Which of these 11 crystals with the zinc-blende structure has an effective hole mass of 0.496 mₑ, within 0.010 mₑ? I calculated the effective hole mass one candidate at a time with PBE in FLEUR MaX-R8.1. Structures: relaxed earlier with PBEsol, then used as they were.

For each candidate, the minimum direct gap from earlier calculations is as follows.

```
candidate,minimum direct gap (eV)
AlAs,1.98
BeTe,3.62
CdTe,0.75
ZnS,2.24
SiC,4.55
BN,8.86
BP,3.43
ZnO,0.71
CdSe,0.60
ZnTe,1.34
ZnSe,1.37
```

For crystals with the zinc-blende structure, previous results show the effective hole mass is mostly larger where the minimum direct gap is larger. We use this to pick the next candidate.

Candidate 1 is ZnO, with an effective hole mass of 0.371 mₑ. That's too low, so next is a crystal with a larger minimum direct gap: BP, at 3.43 eV. It gives 0.282 mₑ. With BP, the result moved off target despite its minimum direct gap. The search goes on. Since the value falls short of the target, the next candidate is BN, whose minimum direct gap is larger at 8.86 eV. Its result is 0.511 mₑ. Too high. Going to a smaller minimum direct gap, I picked SiC (4.55 eV), which gives 0.500 mₑ. This result fits, so this crystal is the answer and the search ends.